Which of 10 crystals that contain silicon has a maximum zone-centre phonon frequency without LO shift of 796.7 cm⁻¹, within 30.0 cm⁻¹? We calculate the maximum zone-centre phonon frequency without LO shift one candidate at a time with r2SCAN in the unnamed plane-wave code. The table below lists the mean nearest-neighbour distance for each candidate, taken from earlier calculations.

```
candidate  structure  mean nearest-neighbour distance (Å)
W4Si3Ge5        Imm2                                 2.62
SiGe       rock salt                                 2.60
Al2SiGeO7         Cm                                 1.70
Ta3Si          Pm-3n                                 2.62
TaWSi           P3m1                                 2.54
W2MoSi6         C222                                 2.56
SiGeSn2       P2_1/m                                 2.51
Si5GeN8         R-3m                                 1.81
SiBPN4            R3                                 1.49
GaCuSiSe4        I-4                                 2.33
```

For crystals that contain silicon, earlier calculations suggest that the mean nearest-neighbour distance and the maximum zone-centre phonon frequency without LO shift tend to move in opposite directions: a larger mean nearest-neighbour distance mostly means a lower maximum zone-centre phonon frequency without LO shift. That guides which candidate to try.

We start with SiGe, which gives a maximum zone-centre phonon frequency without LO shift of 185.5 cm⁻¹. Below the target. Si5GeN8 has a smaller mean nearest-neighbour distance, 1.81 Å, and gives 954.9 cm⁻¹. The value lies above the target, and GaCuSiSe4, whose mean nearest-neighbour distance of 2.33 Å is larger, is tried next. The result is 412.9 cm⁻¹. We are closing this search with no hit. Judging by the results so far and the rule we searched by, the mean nearest-neighbour distance of the wanted crystal should lie between 1.81 Å and 2.33 Å. None of the untried candidates has a mean nearest-neighbour distance in that interval. The closest was Si5GeN8, with 954.9 cm⁻¹.